Finding the pressure at which GaPO4 (P3_121) reaches a chosen lattice parameter a

Our question concerns GaPO4 (P3_121): what pressure brings its lattice parameter a to 4.65 Å, give or take 0.02 Å? To find out, we run LDA calculations in Quantum ESPRESSO 7.5. You are limited to the settings 0, 4, 8 and 16 GPa, and no runs can be made at values in between.

As a starting point we take 8 GPa, and the result is 4.53 Å. Our current result is too low, and we know that pressure usually shortens the lattice parameters. This tells us which side of the range to search, and the next run, with 4 GPa, gives 4.65 Å. That is close enough to the target of 4.65 Å, and the search stops after two runs.